This entry searches 12 crystals that contain oxygen for a mean nearest-neighbour distance of 2.0885 Å within 0.0300 Å. Each candidate is calculated in turn with MACE-MPA-0 in MACE 0.3.16.

Candidates listed with their known mean atomic mass:

<table>
<tr><th>candidate</th><th>mean atomic mass (u)</th></tr>
<tr><td>CaZrTiPbO6 (P4mm)</td><td>48.24</td></tr>
<tr><td>WMoO6 (Cmm2)</td><td>46.97</td></tr>
<tr><td>SrCaHfTaO6 (I-4)</td><td>58.31</td></tr>
<tr><td>Ba2MgO3 (P-3m1)</td><td>57.83</td></tr>
<tr><td>GdTaO4 (P2/c)</td><td>67.03</td></tr>
<tr><td>Si3GeO8 (Fmm2)</td><td>23.74</td></tr>
<tr><td>CaTi2PbO6 (I-42m)</td><td>43.90</td></tr>
<tr><td>HfTa2O6 (I4/mmm)</td><td>70.71</td></tr>
<tr><td>Mg2GeH2O5 (Imm2)</td><td>20.33</td></tr>
<tr><td>CdCu3O4 (P3m1)</td><td>45.88</td></tr>
<tr><td>SiGe2SnO8 (C2)</td><td>35.00</td></tr>
<tr><td>YH3O3 (P6_3/m)</td><td>19.99</td></tr>
</table>

The candidates are crystals that contain oxygen. Earlier results for crystals that contain oxygen indicate that a higher mean atomic mass mostly comes with a larger mean nearest-neighbour distance, and this guides which candidate is tried.

Starting with Si3GeO8, the calculated mean nearest-neighbour distance is 1.6267 Å.

This is too low, so a crystal with a higher mean atomic mass is next: CdCu3O4, with 45.88 u. It gives 1.9952 Å.

Drawing a straight line through the last two results gives a mean atomic mass near 51.49 u. CaZrTiPbO6, with 48.24 u, is the closest left and gives 2.0631 Å.

This matches the target of 2.0885 Å within the tolerance, so the crystal is the one looked for.